At which strain along [11-20] under uniaxial stress does the volume per atom of BaSi2 (CdI2 type) come to 25.84 Å³, within 0.01 Å³? We find out with SevenNet-l3i5 in SevenNet 0.13.0. We restrict the search to the settings we can compute, which are -1.6, -0.8, 0, +0.8 and +1.6 %.

The search starts at 0 %, with a result of 25.89 Å³. Physics points the way here: stretching a crystal usually gives it more volume. With the value too high, we pick -0.8 %. The result is 25.84 Å³. At -0.8 % we get 25.84 Å³. That meets the target, after two runs in total.